# Worked example: a target transverse speed of sound among crystals of three elements

Find, among 12 crystals of three elements, one with a transverse speed of sound of 3.36 km/s within 0.04 km/s. Each candidate is calculated in turn with PET-MAD-S 1.6 in UPET 0.3.1.

Below, mean nearest-neighbour distance for each candidate, taken from earlier calculations.

| candidate | structure | mean nearest-neighbour distance (Å) |
|---|---|---|
| ZrW2N3 | Cmc2_1 | 2.19 |
| CaCuAs | P4/nmm | 2.71 |
| KAgI2 | P-3m1 | 3.20 |
| SrZrAs2 | R-3m | 2.86 |
| TaWMo2 | Heusler | 2.77 |
| InH2F | P4/mmm | 1.94 |
| GaIn3P4 | Cm | 2.46 |
| Al3As2P | I-4m2 | 2.42 |
| Ga4Sb3P | P-43m | 2.51 |
| CuScO2 | P6_3/mmc | 1.90 |
| ZrHf2N2 | P2/m | 2.28 |
| Ga2AsN | P-4m2 | 2.14 |

Use the trend found earlier for crystals of three elements: a larger mean nearest-neighbour distance mostly means a lower transverse speed of sound.

Calculating TaWMo2 first yields a transverse speed of sound of 2.61 km/s.

Too low, so the next pick has a smaller mean nearest-neighbour distance: ZrHf2N2, 2.28 Å, giving 3.01 km/s.

This is too low, so a crystal with a smaller mean nearest-neighbour distance comes next: Ga2AsN, with a mean nearest-neighbour distance of 2.14 Å. It gives 3.11 km/s.

Since the value is too low, InH2F follows, its mean nearest-neighbour distance being smaller at 1.94 Å. It yields 2.69 km/s.

Against the rule of thumb, InH2F lands further from the target. Clearly mean nearest-neighbour distance alone does not decide, and we continue. To bring the value up, we choose a smaller mean nearest-neighbour distance. CuScO2 has 1.90 Å and gives 3.37 km/s.

This is the crystal sought, found after five runs.